Using PBE in VASP, we calculate the surface energy of 15 films that contain niobium, one at a time, until we find one at 1.22 J/m² within 0.08 J/m².

The table below gives the mean nearest-neighbour distance for each candidate, taken from earlier calculations.

```
candidate       crystal structure   film  mean nearest-neighbour distance (Å)
NbP(110)                   I4_1md  5.9 Å                                2.468
TaNbC2(11-20)               P-6m2  5.6 Å                                2.086
Nb2O5(100)                   C2/m  6.5 Å                                1.870
Ti2NbN3(001)                 Immm  4.6 Å                                2.089
TiNbAl6(010)                 C2/m  7.7 Å                                2.698
TiNbRu2(110)               P4/mmm  6.6 Å                                2.653
Zr3NbC4(11-20)               R-3m  8.2 Å                                2.212
TiNbN2(11-20)                P3m1  4.8 Å                                1.948
NbAlCo2(110)               P4/mmm  4.0 Å                                2.476
LuNbO4(001)                  P2/c  5.2 Å                                1.924
Zr2NbN3(010)                 Immm  4.5 Å                                2.223
ScNbSi2(100)               Pmn2_1  9.2 Å                                2.517
NbWO4(100)                  I-4m2  8.0 Å                                1.949
YNbO4(010)                   C2/c  5.5 Å                                1.918
LiNbS3(11-20)                 R3c  6.3 Å                                2.327
```

When choosing among films that contain niobium, it helps that a larger mean nearest-neighbour distance has mostly gone with a higher surface energy in earlier results for such crystals. We let this guide the search.

Starting with TiNbAl6(010), we find a surface energy of 1.90 J/m². Too high. The next candidate should have a smaller mean nearest-neighbour distance, so we pick NbAlCo2(110), with 2.476 Å, and get 2.08 J/m². The result for NbAlCo2(110) moved away from the target, against the rule of thumb, so mean nearest-neighbour distance is not all that matters. The search goes on. We are too high, which points to a crystal with a smaller mean nearest-neighbour distance. With 2.212 Å, Zr3NbC4(11-20) fits, and it gives 3.08 J/m². Zr3NbC4(11-20) did not behave as the rule of thumb suggested: its result moved away from the target. So the mean nearest-neighbour distance is not the whole story, and we keep searching. We are too high, which points to a crystal with a smaller mean nearest-neighbour distance. With 1.870 Å, Nb2O5(100) fits, and it gives 0.62 J/m². From a straight line through the previous two results, the target should sit at a mean nearest-neighbour distance near 1.953 Å. The best match left is NbWO4(100), whose mean nearest-neighbour distance is 1.949 Å, and it gives 1.22 J/m². So this crystal is the one we were searching for, and we can stop here.